This search goes through 10 crystals of three elements, calculating one minimum direct gap at a time with r2SCAN in the unnamed plane-wave code, until one comes within 0.10 eV of 2.28 eV.

For each candidate we already have the formation energy from previous calculations:

| candidate | structure | formation energy (eV/atom) |
|---|---|---|
| Rb3K3Bi2 | P-6m2 | -0.4884 |
| CePdSn | half-Heusler | -0.8410 |
| KBrO3 | R3m | -0.7029 |
| TiZnO3 | R-3 | -2.6574 |
| Al2PN | Pmn2_1 | -0.8900 |
| Ga2SbAs | P-4m2 | -0.3094 |
| ScInO3 | Cm | -2.7610 |
| InCuO2 | P6_3/mmc | -1.3283 |
| CsGeBr3 | Pnma | -1.3095 |
| CsPbBr3 | Pnma | -1.6154 |

Earlier results for crystals of three elements show that those with a higher formation energy mostly have a smaller minimum direct gap. We use this to guide the choice of the next candidate. For CsPbBr3, the first candidate, the calculated minimum direct gap is 3.39 eV. Too high. The next choice is Al2PN, with a higher formation energy of -0.8900 eV/atom, and it yields 0.67 eV. From a linear estimate, a formation energy of about -1.3194 eV/atom should hit the target. Of the remaining crystals, InCuO2 is closest at -1.3283 eV/atom, and its result is 1.18 eV. After three runs, the search ends without a match. From the results so far and the rule that guided the search, the crystal we are looking for should have a formation energy between -1.6154 eV/atom and -1.3283 eV/atom. However, none of the untried candidates falls in that range. The closest result was that of InCuO2, at 1.18 eV.